Using PBEsol in GPAW, we look for the biaxial strain in the (001) plane at which W3Mo2 (C2/m) reaches a strain normal to the plane of -0.639 %, allowing 0.100 % either way. Runs can only be done at the following settings: -1.6, -0.8, +0.8 and +1.6 %.

The first result, at -0.8 %, is 0.620 %. So far the result is too high. The physics helps here: a crystal that is stretched in a plane usually gets thinner across it. Following that, we go to +0.8 %, which gives -0.610 %. That lands within the tolerance, so we are done after two runs.